# Dependence of the lattice parameter a of NiPdPt2Si4 (Pm) on the pressure

This section determines the pressure that brings the lattice parameter a of NiPdPt2Si4 (Pm) to 5.487 Å, to within 0.007 Å, using PBE as implemented in VASP 6.6.1. Calculations are available only at the settings 0, 4, 8, 12 and 16 GPa.

A first calculation at 0 GPa gives a value of 5.529 Å. It is established that pressure usually shortens the lattice parameters. Since the value so far is too high, the search moved to 4 GPa, where the calculation gave 5.491 Å. The result falls within the tolerance, which ends the search after two runs.